## A target band gap among crystals that contain lead

Using GPAW with RPBE, band gap is calculated candidate by candidate to find which of 11 crystals that contain lead reaches 0.4 eV within 0.1 eV. All structures had previously been relaxed at the PBE level. The mean atomic mass of each candidate is already known and listed below.

```
candidate	mean atomic mass (u)
ZnCdPb4O6 (Cm)	91.9
ZnPbSeS (R3m)	95.9
CaHf2PbO6 (I-42m)	70.0
PbTiO3 (P4mm)	60.6
SrTi2PbO6 (Cmcm)	48.7
TaAlPb2O6 (Pmm2)	71.8
ZrTiPb2O6 (Pmm2)	64.9
TiSnPb2O6 (Amm2)	67.7
ZrTiPb2O6 (Amm2)	64.9
PbZrO3 (Amm2)	69.3
ZnPbTe2 (R-3m)	131.9
```

Within crystals that contain lead, previous results link a higher mean atomic mass mostly to a smaller band gap. The next candidate is chosen with this in mind.

The first candidate, TaAlPb2O6, gives a band gap of 1.6 eV. A higher mean atomic mass is needed, and ZnPbSeS (95.9 u) is calculated next, returning 1.2 eV. Next is ZnPbTe2, whose mean atomic mass of 131.9 u is higher. Its result is 0.0 eV. The search concluded without a match. Based on the results obtained and the rule guiding the selection, the desired crystal should have a mean atomic mass between 95.9 u and 131.9 u, yet none of the remaining untried candidates falls within this range. The closest computed value, 0.0 eV, was found for ZnPbTe2.